At which pressure does NaBr (rock salt) attain a volume per atom of 24.346 Å³, within a tolerance of 0.090 Å³? Calculations with PBEsol in VASP are used to answer this. Runs can be carried out at 0, 0.5, 1, 1.5 and 2 GPa only.

A first calculation is carried out at 1 GPa. It gives 24.830 Å³. The present value is too high. As pressure lowers the volume per atom, the appropriate next setting is 1.5 GPa. The calculation at this setting gives 24.394 Å³. This value agrees with the target of 24.346 Å³ within the tolerance, so no further run is required.